Matching a target elastic constant C11 within a set of crystals of space group P4/mmm that contain oxygen

For 13 crystals of space group P4/mmm that contain oxygen, the elastic constant C11 is computed candidate by candidate with MACE-MPA-0 in MACE until one reaches 245.41 GPa within 5.00 GPa.

From earlier calculations, the candidates have the following formation energies:

```json
[
  {"candidate": "BaNbPO2", "formation energy (eV/atom)": -1.9594},
  {"candidate": "La2Ti2SeO5", "formation energy (eV/atom)": -2.8916},
  {"candidate": "SrMgO2", "formation energy (eV/atom)": -2.5029},
  {"candidate": "Li6IClO2", "formation energy (eV/atom)": -1.7168},
  {"candidate": "Ba2ZrGeO6", "formation energy (eV/atom)": -2.8007},
  {"candidate": "Cs2NbSbO6", "formation energy (eV/atom)": -1.8665},
  {"candidate": "Ba2NbSbO6", "formation energy (eV/atom)": -2.5417},
  {"candidate": "Ba3ZrRu2O9", "formation energy (eV/atom)": -2.3612},
  {"candidate": "Sr2GaAgO4", "formation energy (eV/atom)": -2.1081},
  {"candidate": "NdTiSO2", "formation energy (eV/atom)": -2.5541},
  {"candidate": "Ba3Zr2TiO9", "formation energy (eV/atom)": -3.3144},
  {"candidate": "RbYHf2O6", "formation energy (eV/atom)": -3.3050},
  {"candidate": "BaYAu2O5", "formation energy (eV/atom)": -1.6144}
]
```

Previous results for crystals of space group P4/mmm that contain oxygen establish a tendency for the elastic constant C11 to be lower where the formation energy is higher. The search makes use of this.

The first calculation, for Ba3Zr2TiO9, yields 281.48 GPa. The next candidate, La2Ti2SeO5, has a higher formation energy of -2.8916 eV/atom, chosen because the last result was too high. Its result is 266.15 GPa. A straight line through the last two results places the target at a formation energy of about -2.3196 eV/atom. The closest remaining candidate is Ba3ZrRu2O9 (-2.3612 eV/atom), which gives 243.19 GPa. As this result lies within tolerance of the target value, this crystal is the one sought.